Screening of crystals that contain tellurium for a target band gap

It was to be determined which of 11 crystals that contain tellurium has a band gap of 2.61 eV within 0.06 eV. Candidates were calculated one after the other using GPAW 26.7.0 at the TASK level. The calculations were based on structures relaxed in advance with HSE06. The table below gives the previously known mean atomic mass of each candidate.

| candidate | structure | mean atomic mass (u) |
|---|---|---|
| Zn2AlCuTe4 | Aem2 | 91.5 |
| ZnTe | wurtzite | 96.5 |
| CuAgHgSiTe4 | I-4 | 113.8 |
| Ca5TeSe4 | I4/m | 64.4 |
| Zn2AlCuTe4 | I-4 | 91.5 |
| GePb3Te4 | R3m | 150.6 |
| Al2Ag2TeSe3 | C2 | 79.3 |
| AlCd2AgTe4 | I-42m | 108.8 |
| Zn2AlCuTe4 | Ama2 | 91.5 |
| AlCuTe2 | I-42d | 86.4 |
| GePbTe2 | Pm | 133.8 |

Among crystals that contain tellurium, a higher mean atomic mass has mostly been found together with a smaller band gap in earlier results. The choice of the next candidate is guided by this.

1. AlCuTe2 was calculated first, yielding a band gap of 2.34 eV.
2. A result below the target was obtained, so Al2Ag2TeSe3 was selected, having a lower mean atomic mass of 79.3 u. The calculation gave 2.65 eV.

This crystal is therefore the one that was sought, and the search is ended.